The following runs, performed with GFN1-xTB in tblite, seek the strain along [110] under uniaxial stress that brings the volume per atom of Ga4SbAs3 (P-43m) to 25.16 Å³, with a tolerance of 0.03 Å³. Calculations are available only at the following settings: -3, -1.5, 0, +1.5 and +3 %.

A first calculation at 0 % returns 25.33 Å³. So far the result is too high. It is known that stretching a crystal usually gives it more volume. The search therefore moves to −3 %, which yields 24.98 Å³. From the last two runs, a linear estimate puts the target at about −1.5 %. Of the settings available, −1.5 % lies closest, and there the result is 25.16 Å³. This lies within the tolerance around the target of 25.16 Å³, and the search ends after three runs.